Which of 10 crystals that contain oxygen has an elastic constant C11 of 279.77 GPa within 9.00 GPa? Candidates are calculated one at a time with MACE-MPA-0 in MACE 0.3.16. Known volumes per atom of the candidates, from earlier calculations, are as follows.

<table>
<tr><th>candidate</th><th>structure</th><th>volume per atom (Å³)</th></tr>
<tr><td>Mg4Zn3O7</td><td>R-3m</td><td>9.871</td></tr>
<tr><td>Sc2BiIO4</td><td>P4/mmm</td><td>19.238</td></tr>
<tr><td>RbK2Cr2AgO8</td><td>P-3m1</td><td>17.571</td></tr>
<tr><td>ScFeO3</td><td>R32</td><td>11.396</td></tr>
<tr><td>YTaSiGeO8</td><td>I-4m2</td><td>11.912</td></tr>
<tr><td>Li5SbO</td><td>F-43m</td><td>17.153</td></tr>
<tr><td>LiZn3SbO6</td><td>R-3c</td><td>12.104</td></tr>
<tr><td>NaPd2O3</td><td>R-3m</td><td>15.208</td></tr>
<tr><td>SrRu2PbO6</td><td>Fm-3m</td><td>12.784</td></tr>
<tr><td>La2ScTiO6</td><td>P4/mmm</td><td>12.870</td></tr>
</table>

Within crystals that contain oxygen, earlier results link a larger volume per atom to a lower elastic constant C11 in most cases. The selection relies on this.

First run: Sc2BiIO4, giving 148.21 GPa. The last value is too low. Moving to a smaller volume per atom, the next candidate is NaPd2O3, with 15.208 Å³. It gives 109.31 GPa. Contrary to expectation, the result for NaPd2O3 moved away from the target. This shows that the volume per atom does not account for everything. The search continues from here. To raise the value, a crystal with a smaller volume per atom is taken: Mg4Zn3O7, at 9.871 Å³. Its result is 290.65 GPa. Since the value exceeds the target, ScFeO3 is chosen next for its larger volume per atom of 11.396 Å³. Result: 285.11 GPa. The target of 279.77 GPa is met by this crystal, and the search stops here.